Our task is to find, among 12 crystals that contain cobalt, a crystal with a volume per atom of 12.08 Å³, within 0.10 Å³. Each candidate is calculated in turn with SevenNet-0, using SevenNet.

To steer the search we use the mean atomic mass, which is already known for every candidate, as shown in the table below.

| candidate | mean atomic mass (u) |
|---|---|
| NbCo3 (Cu3Au type) | 67 |
| Co3NiSi8 (C2/m) | 38 |
| CoPd3 (P6_3/mmc) | 95 |
| TaCo2 (cubic Laves) | 100 |
| CoNiCu4Sn2 (Amm2) | 76 |
| Co3RuSi8 (R-3m) | 42 |
| Co6Ag5Ru3 (P3m1) | 85 |
| CoAuSn8 (C222) | 121 |
| CoIrSi2 (P2_1) | 77 |
| LuMnCoSi2 (I-4m2) | 69 |
| FeCo2MoP2 (P-62m) | 55 |
| FeCo3Ni3Pd (P-4m2) | 64 |

Within crystals that contain cobalt, earlier results show that a larger volume per atom is mostly found together with a higher mean atomic mass, and we let this guide the choice. The first candidate is FeCo2MoP2, and the calculation gives a volume per atom of 11.63 Å³. To raise the result, a candidate with a higher mean atomic mass is selected: NbCo3 (67 u), giving 12.15 Å³. The result lies close enough to the target of 12.08 Å³, and this crystal is therefore the one sought.